Choosing the strain along [001] under uniaxial stress at which SrSi6N8 (Imm2) attains a required minimum direct gap

This section looks for the strain along [001] under uniaxial stress at which the minimum direct gap of SrSi6N8 (Imm2) comes to 4.20 eV (to within 0.01 eV). The calculations use r2SCAN in GPAW 26.7.0. A run may be requested at -4.5, -3, -1.5 and 0 %, but not at any other setting.

The first run, at -3 %, gives 4.22 eV.

Too high, then. Since one run alone does not indicate the direction, we make a second at 0 % and obtain 4.13 eV.

Since the target falls between the values at -3 % and 0 %, we try -1.5 %, which lies in between, and obtain 4.17 eV.

The target of 4.20 eV lies between the results for -3 % and -1.5 %, which are neighbouring settings, yet neither result falls within the tolerance. The closer of the two is -3 %, with 4.22 eV. A straight line between the two results reaches the target at about -2.4 %.